The question was which of 9 crystals that contain platinum has a maximum zone-centre phonon frequency without LO shift of 468.15 cm⁻¹, within 20.00 cm⁻¹. I calculated the maximum zone-centre phonon frequency without LO shift one candidate at a time with PBE in Quantum ESPRESSO 7.5.

The table gives the mean atomic mass, known beforehand, for each candidate.

| candidate | structure | mean atomic mass (u) |
|---|---|---|
| MnPt3 | Cu3Au type | 160.0 |
| NiPt3S4 | Pmmm | 96.5 |
| Hf2NiPtGe2 | P-4m2 | 126.0 |
| PtO2 | Pnnm | 75.7 |
| K2PtH6 | Fm-3m | 31.0 |
| TiPt3 | Cu3Au type | 158.3 |
| Cs2PtBr6 | Fm-3m | 104.5 |
| Ag3Pt | Cu3Au type | 129.7 |
| K2PtCl4 | P4/mmm | 59.3 |

To choose, I relied on what earlier results show for crystals that contain platinum: where the mean atomic mass is higher, the maximum zone-centre phonon frequency without LO shift is mostly lower.

Ag3Pt came first and gave 171.50 cm⁻¹. Too low, so I picked Cs2PtBr6, whose mean atomic mass of 104.5 u is lower. Its result was 218.40 cm⁻¹. Since the result was too low, I moved to a crystal with a lower mean atomic mass, PtO2 (75.7 u), and got 666.63 cm⁻¹. Drawing a straight line through the last two points suggests a mean atomic mass of roughly 88.5 u. The closest remaining candidate is NiPt3S4, at 96.5 u, which gave 466.77 cm⁻¹. Since this is within the tolerance, this crystal is the answer, found after four runs.